## On the thickness of a hydrogen-capped film with (10-10) faces required for a given minimum direct gap of SiC (wurtzite)

The aim was a minimum direct gap of 3.162 eV for SiC (wurtzite), to within 0.030 eV, by adjusting the thickness of a hydrogen-capped film with (10-10) faces. The calculations used PBE in GPAW 26.7.0. It should be said that the calculations are restricted to 5.4, 8, 10.7 and 13.4 Å.

At 13.4 Å, the calculation gives 2.919 eV. Since the starting point was an extreme setting and the result was too low, the search can only move in one direction. The next candidate is 10.7 Å, and it yields 2.996 eV. Still short of the target, though moving the right way. A run further along, at 8 Å, gave 3.144 eV. That is close enough to the target of 3.162 eV, and the search concludes after three runs.